Here the question is which of 9 films that contain aluminium reaches an electron affinity of 4.395 eV, within 0.090 eV. The candidates are calculated with r2SCAN in VASP, one at a time. Before these calculations, the structures had been relaxed with another method, PBE.

Earlier calculations already give the band gap of each candidate, as listed in the table below.

| candidate | crystal structure | film | band gap (eV) |
|---|---|---|---|
| RbAlO2(010) | Pna2_1 | 11.9 Å | 3.39 |
| Al5As4P(11-20) | R3m | 8.0 Å | 1.52 |
| Al3AsP2(010) | Imm2 | 17.8 Å | 1.32 |
| Al2CO(100) | Ima2 | 7.9 Å | 0.66 |
| KAlMo2O8(10-10) | P-3m1 | 9.7 Å | 0.70 |
| AlIn2P3(10-10) | P-3m1 | 6.6 Å | 0.31 |
| AlP(10-10) | wurtzite | 16.8 Å | 2.16 |
| LiAlO2(11-20) | R-3m | 7.1 Å | 3.90 |
| GaAlN2(010) | Cm | 6.3 Å | 2.66 |

For films that contain aluminium, a larger band gap has mostly gone together with a smaller electron affinity in earlier results. We use this to decide which candidate to try. For the first candidate, RbAlO2(010), the electron affinity is 1.362 eV. As the value falls short of the target, a crystal with a smaller band gap is chosen next. This is Al2CO(100), at 0.66 eV, and the result is 4.351 eV. This matches the target within the tolerance, so this crystal is the one we were looking for.